At which share of S replaced by Se does the lattice parameter a of HgS (zinc blende) reach 6.008 Å, within 0.010 Å? Calculations with PBEsol in Quantum ESPRESSO answer this. Calculations can be done at 0, 25, 50, 75 and 100 % and at no other setting.

The first value, obtained at 25 %, is 5.947 Å. With the value too low and the direction unknown after one run, the next run is at 50 %. It yields 6.010 Å. The result lies close enough to 6.008 Å, so the search stops after two runs. To reach exactly 6.008 Å, the setting would need to be about 49.2 %, as interpolation between runs shows.